### Matching a wanted effective electron mass among crystals that contain oxygen

The task: find among 10 crystals that contain oxygen one whose effective electron mass is 0.503 mₑ, within 0.060 mₑ. I worked through the candidates one at a time with LDA in CP2K.

Earlier calculations already give the minimum direct gap of each candidate, and I have collected them in the table below.

<table>
<tr><th>candidate</th><th>minimum direct gap (eV)</th></tr>
<tr><td>AlInCu2O4 (P-3m1)</td><td>1.385</td></tr>
<tr><td>CaH2O2 (P-3m1)</td><td>4.228</td></tr>
<tr><td>CdH2O2 (P-3m1)</td><td>1.947</td></tr>
<tr><td>GeSnO3 (Amm2)</td><td>2.765</td></tr>
<tr><td>Na4PbO3 (Cc)</td><td>2.286</td></tr>
<tr><td>Mg2GeSnO4 (Cm)</td><td>1.775</td></tr>
<tr><td>Bi4BrNO4 (C2/m)</td><td>0.358</td></tr>
<tr><td>B2O3 (P3_121)</td><td>6.622</td></tr>
<tr><td>MgCdO2 (P4/nmm)</td><td>1.520</td></tr>
<tr><td>NaTlO2 (R-3m)</td><td>0.756</td></tr>
</table>

To pick the next candidate, I leaned on a pattern seen in earlier results for crystals that contain oxygen: where the minimum direct gap is larger, the effective electron mass is mostly larger as well.

First up is B2O3, with an effective electron mass of 1.601 mₑ. The result is above the target, so I picked GeSnO3, whose minimum direct gap is smaller at 2.765 eV. It gives 0.384 mₑ. The value is too low, so the next candidate has a larger minimum direct gap: CaH2O2, at 4.228 eV, giving 0.461 mₑ. This crystal fits the target of 0.503 mₑ, and I stopped there after three runs.